# Target lattice parameter c for YCu (CsCl type): search over share of Cu replaced by Au

For YCu (CsCl type), the share of Cu replaced by Au giving a lattice parameter c of 6.145 Å within 0.010 Å is located by calculations with PET-OMAD-S in UPET. Calculations are available only at the following settings: 0, 33.3, 66.7 and 100 %.

The first run, at 33.3 %, gives 6.036 Å.

Being too low, and with the direction not yet known from one run, the result calls for a second run at 66.7 %. This gives 6.110 Å.

Not far enough yet, though in the right direction. At 100 %, further along, the result is 6.144 Å.

This meets the target within the tolerance. In total, three runs were needed.